To identify which of 13 crystals that contain zinc reaches a minimum direct gap of 1.10 eV within 0.10 eV, the minimum direct gap is calculated candidate by candidate with PBE+D3 as implemented in CP2K. The calculations were carried out on structures that had already been relaxed with PBE. Each candidate's mean atomic mass, already known, is given in the table below.

```
candidate          mean atomic mass (u)
Zn2CdS3 (R3)                      56.56
Zn4CdSe5 (I-4m2)                  76.88
ZnS (wurtzite)                    48.72
MgZnHgTe3 (P3m1)                 112.18
Mg3Zn4O7 (R3m)                    31.89
Mg3Zn4Se5S2 (R3m)                 56.67
ZnSnO3 (R32)                      46.42
K4ZnP2 (R-3m)                     40.53
BaZnNF (P4/nmm)                   58.93
ZnAgP2HO7 (P-1)                   29.02
Cs2ZnSnBr6 (I4/m)                 92.93
LiZnP2HO7 (P-1)                   20.61
Zn5Cd2Te6S (R3m)                  96.38
```

Earlier results for crystals that contain zinc show that those with a higher mean atomic mass mostly have a smaller minimum direct gap. This trend was used to guide the choice of candidates.

A value of 0.99 eV is found for the first candidate, K4ZnP2.

This result is too low, so a crystal with a lower mean atomic mass is taken next: Mg3Zn4O7, with a mean atomic mass of 31.89 u. It gives 1.07 eV.

The target of 1.10 eV is reached within the tolerance, and the search was completed after two runs with this crystal.